## A target maximum zone-centre phonon frequency without LO shift among crystals that contain niobium

We search 15 crystals that contain niobium for a maximum zone-centre phonon frequency without LO shift of 334.7 cm⁻¹ within 20.0 cm⁻¹, calculating each candidate separately with PET-MAD-S 1.6 in UPET. We already know the mean atomic mass of every candidate, as the following table shows.

```
candidate           mean atomic mass (u)
TaNb2C3 (Immm)                     67.13
NbWSi2Ge2 (P4mm)                   79.70
TaNb3Bi4 (Pmm2)                   161.95
Ta4Nb3C7 (R-3m)                    77.61
TiNbAl6 (P4/mmm)                   37.83
Nb8C3N5 (Pmmm)                     53.08
TaNbCu6Te8 (P-42m)                104.75
Ti2TaNbN4 (Cmmm)                   53.20
TaNb3Sb4 (Pmm2)                   118.34
Hf2Nb2VC5 (R3m)                    65.38
Nb7V (I4/mmm)                      87.66
TiNbMo2 (Heusler)                  83.17
Zr2Nb3C2N3 (I4mm)                  52.72
Ta2Nb2Mo2C3 (C2/m)                 86.18
Zr2HfNbS8 (C222)                   59.19
```

In earlier results, crystals that contain niobium whose mean atomic mass is higher mostly show a maximum zone-centre phonon frequency without LO shift that is lower. The choice of candidates relies on this.

The search begins with Ti2TaNbN4, which gives 603.8 cm⁻¹. That is too high, so the next candidate has a higher mean atomic mass: TaNbCu6Te8, at 104.75 u. It gives 260.4 cm⁻¹. A straight line through the last two results puts the target at a mean atomic mass of about 93.60 u. Among the remaining candidates, Nb7V comes nearest (87.66 u), and it gives 205.1 cm⁻¹. The rule of thumb fails for Nb7V, whose result moves away from the target. Other factors besides the mean atomic mass matter. Since the value is too low, we move to a lower mean atomic mass and calculate Hf2Nb2VC5 (65.38 u), which yields 681.2 cm⁻¹. A linear estimate from the last two results places the target near a mean atomic mass of 81.60 u. The closest remaining candidate is TiNbMo2, at 83.17 u, which yields 246.8 cm⁻¹. A linear estimate through the last two results gives a mean atomic mass of about 79.57 u for the target. NbWSi2Ge2, at 79.70 u, comes closest among those left and yields 347.5 cm⁻¹. This crystal meets the target, and the search ends.